The task is to find, among 11 crystals of three elements, a crystal with a band gap of 1.673 eV, within 0.100 eV. The band gap is computed for one candidate after another, using G0W0@PBE in VASP 6.6.1. The geometries used here come from an earlier relaxation with r2SCAN. We already have the mean atomic mass for each crystal. It is shown in the table.

| candidate | mean atomic mass (u) |
|---|---|
| Al3InO6 (R3) | 29.2 |
| ScGaN2 (P3m1) | 35.7 |
| HgPbTe2 (P3m1) | 165.7 |
| AlInO3 (P6_3/mmc) | 38.0 |
| AlIn2N3 (Immm) | 49.8 |
| CdZnS2 (P-4m2) | 60.5 |
| AlIn2Sb3 (Imm2) | 103.7 |
| BaHgO2 (R-3m) | 92.5 |
| LaTlSe2 (R-3m) | 125.3 |
| GaInP2 (P3m1) | 61.6 |
| TiRuO3 (R3c) | 39.4 |

Among crystals of three elements, a higher mean atomic mass mostly goes with a smaller band gap. This is known from earlier results. It helps us choose the next candidate.

We start with GaInP2. The calculation gives 1.410 eV.

Too low. Next comes AlIn2N3, with a lower mean atomic mass of 49.8 u. It yields 1.671 eV.

This lies within the tolerance. The search therefore stops at this crystal.